I wanted to find the shear strain between [100] and [001] at which AlInAsP (Pmm2) had a minimum direct gap of 1.48 eV, to within 0.01 eV, and ran rSCAN calculations in GPAW to find it. Runs were possible at 0, +1.5, +3 and +4.5 % and at no other settings.

I started at 0 %, which gave 1.55 eV.

The result from the first run, made at an end setting, was too high. Because no setting existed past that end, the search could only continue in one direction, and +1.5 % gave 1.54 eV.

That moved in the right direction but fell short, so I went further, to +3 %, which gave 1.51 eV.

Drawing a straight line through the last two results put the target at roughly +4.5 %, so I ran the closest available setting, +4.5 %. It gave 1.46 eV.

I stopped once it was clear that no setting would work. +3 % and +4.5 % are neighbours, and their results enclosed 1.48 eV, but neither came within the tolerance. A straight line through the two results crosses the target at about +3.9 %. The closest actual result was 1.46 eV, for +4.5 %.